The aim is to find the strain along [11-20] under uniaxial stress at which the volume per atom of B3P2N (P3m1) reaches 9.731 Å³, to within 0.006 Å³. Calculations with PET-OMAD-S in UPET are used for this. Only the following settings can be calculated: -0.75, 0, +0.75 and +1.5 %.

Starting at 0 % gives 9.689 Å³. Current value: too low. As stretching a crystal usually gives it more volume, the search turns to +1.5 %, which returns 9.773 Å³.

A linear estimate from the last two runs puts the target near +0.75 %. The closest setting available, +0.75 %, gives 9.729 Å³. That meets the target of 9.731 Å³ within the tolerance, and the search stops after three runs.